**Finding the pressure that gives TiSnO3 (Amm2) a prescribed effective electron mass**

The effective electron mass of TiSnO3 (Amm2) is to be brought to 0.889 mₑ, with a tolerance of 0.009 mₑ, by varying the pressure. All values are obtained from PBEsol calculations in VASP 6.6.1. Only a limited set of settings is available for the calculations, namely 0, 2.5, 5 and 10 GPa.

A first run is made at 0 GPa, and a value of 0.961 mₑ is obtained. At the first setting, which lies at one end of those available, the value is too high. It follows that the next candidate is 5 GPa. This run gives 0.843 mₑ. Drawing a straight line through the two most recent results places the target at about 3.1 GPa. The calculation is carried out at 2.5 GPa, the setting closest to this, giving 0.892 mₑ. This is within the tolerance, and the search is ended.